The goal is to find the pressure at which the lattice parameter c for Ga2O3 (C2/m) comes to 5.828 Å, within 0.002 Å. I ran PBEsol calculations in SIESTA at several settings. Only 0, 1.5, 3 and 6 GPa are available as settings for the runs, so intermediate values can't be checked directly.

Starting at 6 GPa, the result is 5.803 Å. As the value is too low and pressure usually shortens the lattice parameters, the search shifts to 1.5 GPa. That run gave 5.827 Å. This one is inside the tolerance, which ends the search.